A crystal with a specified volume per atom from among crystals of space group C2/m that contain oxygen

To find a crystal among 14 crystals of space group C2/m that contain oxygen with a volume per atom of 14.4 Å³ (within 0.2 Å³), candidates were calculated one after another at the PET-OMat-S+D3(BJ) level using UPET 0.3.1.

The following table lists the mean atomic mass, already known, for each of the candidates.

| candidate | mean atomic mass (u) |
|---|---|
| SiSn3O8 | 42.68 |
| Mg2As2O7 | 28.22 |
| SnO2 | 50.24 |
| NbAlO4 | 30.65 |
| GeSnO3 | 47.87 |
| Ca2Ti3O8 | 27.06 |
| Ca3MnO4 | 29.90 |
| Ca2TiMn2O8 | 28.15 |
| Al2O3 | 20.39 |
| Na2GaCoO4 | 29.83 |
| Ge3PbO8 | 46.09 |
| TiO2 | 26.62 |
| MgSn2O3 | 51.62 |
| KNbO3 | 36.00 |

Since earlier results for crystals of space group C2/m that contain oxygen show that a higher mean atomic mass mostly goes with a larger volume per atom, the candidates are chosen with this in mind.

The search starts with GeSnO3, which yields a volume per atom of 13.5 Å³. As the result is too low, MgSn2O3 was taken next because of its higher mean atomic mass, 51.62 u, and it gives 17.1 Å³. On a linear estimate, the target should be met at a mean atomic mass near 48.81 u. SnO2, with a mean atomic mass of 50.24 u, is the nearest of the remaining crystals and gives 14.4 Å³. This matches the target of 14.4 Å³ within the tolerance, so this crystal is the one in question.